Ni3Pd4 (R-3m): finding the right biaxial strain in the (0001) plane for a target mean nearest-neighbour distance

Looking for the biaxial strain in the (0001) plane that puts the mean nearest-neighbour distance of Ni3Pd4 (R-3m) at 2.5229 Å to within 0.0004 Å, using PBEsol calculations in the unnamed code. The available settings are limited to 0, +1, +2 and +3 %, and the answer must be sought among these.

Run 1 at 0 % gives 2.5292 Å. Since the first run already used an extreme setting and its value was too high, the search can only move one way. +1 % is next and gives 2.5259 Å. Going by a linear estimate, about +1.9 %. The nearest setting is +2 %, giving 2.5229 Å. Close enough to 2.5229 Å, so we're done.

To keep track, the runs just described are listed here in the order they were made.

\begin{tabular}{lr}
\hline
strain (\%) & mean nearest-neighbour distance (Å) \\
\hline
0 & 2.5292 \\
1 & 2.5259 \\
2 & 2.5229 \\
\hline
\end{tabular}